Our aim is to tune the share of Sc replaced by Y until the lattice parameter a of Sc2AsTe (R-3m) equals 6.983 Å within 0.020 Å, with every step computed using PBEsol in the unnamed plane-wave code. The calculations, however, can only be carried out at 0, 33.3, 50, 83.3 and 100 %, and at no other settings.

At 83.3 %, the initial run gives a value of 7.118 Å.

The result is too high, but a single run leaves the direction open. A second calculation at 50 % gives 6.993 Å.

With this result inside the tolerance, the search stops, having taken two runs in total.